### Finding the biaxial strain in its plane that gives WTe2 (single layer) a chosen band gap

For WTe2 (single layer), the band gap depends on biaxial strain in its plane. Which value gives 0.86 eV, within 0.01 eV? PBE+SOC calculations in VASP decide. We may pick from -1.5, -0.75, 0, +0.75 and +1.5 %. No other setting can be run.

At 0 %, the first run gives 0.74 eV.

Below target. To learn which way to move, a second run is made at +1.5 %. It gives 0.60 eV.

Next comes a linear estimate. The last two runs point to about -1.29 %. At -1.5 %, the closest setting, the result is 0.87 eV.

Close enough. The target of 0.86 eV is reached, and the search ends after three runs.